Calculations with the unnamed code at the r2SCAN level are applied to 15 yttrium-doped crystals, one at a time, to find a crystal whose change in volume per atom is -1.6 % within 0.2 %. For each of the candidates, the distance to the site's neighbours has already been calculated in earlier work, and these values are collected in the table below.

\begin{tabular}{lrrr}
\hline
candidate & crystal structure & defect & mean distance to neighbours (Å) \\
\hline
Mg2Zn3CdO6 & Cm & Y-doped, cell of 36 atoms & 2.138 \\
HfNF & half-Heusler & Y-doped, cell of 48 atoms & 2.322 \\
Mg2Zn5O7 & R3m & Y-doped, cell of 42 atoms & 2.136 \\
Sr2GeO4 & Ama2 & Y-doped, cell of 28 atoms & 2.204 \\
La2O3 & Ia-3 & Y-doped, cell of 40 atoms & 2.326 \\
Zr3HfO8 & I-42m & Y-doped, cell of 48 atoms & 2.249 \\
Ta2O5 & Cmmm & Y-doped, cell of 28 atoms & 2.227 \\
ScAlIn2O6 & R3 & Y-doped, cell of 40 atoms & 2.222 \\
SrHfP2 & R-3m & Y-doped, cell of 28 atoms & 2.902 \\
ZrHfC & Pmn2\_1 & Y-doped, cell of 24 atoms & 2.424 \\
BaSb2O6 & P-31m & Y-doped, cell of 54 atoms & 2.463 \\
ThGa2 & P6/mmm & Y-doped, cell of 24 atoms & 3.225 \\
ZrHfC2 & R-3m & Y-doped, +1\% biaxial strain in the (0001) plane, cell of 32 atoms & 2.431 \\
RbLaS2 & R-3m & Y-doped, cell of 28 atoms & 2.805 \\
Ba2Sr2RuMoO8 & Amm2 & Y-doped, cell of 42 atoms & 2.579 \\
\hline
\end{tabular}

Since earlier results for yttrium-doped crystals show that those with a larger distance to the site's neighbours mostly have a smaller change in volume per atom, the distance to the site's neighbours of each candidate offered a guide to where its change in volume per atom would lie. The search starts with Y-doped HfNF, for which the calculation gives 1.3 %. As the result exceeds the target, the search turns to a crystal with a larger distance to the site's neighbours, namely Y-doped RbLaS2 (2.805 Å), and obtains -1.6 %. This value matches the target of -1.6 % within the tolerance, so this crystal is the one sought.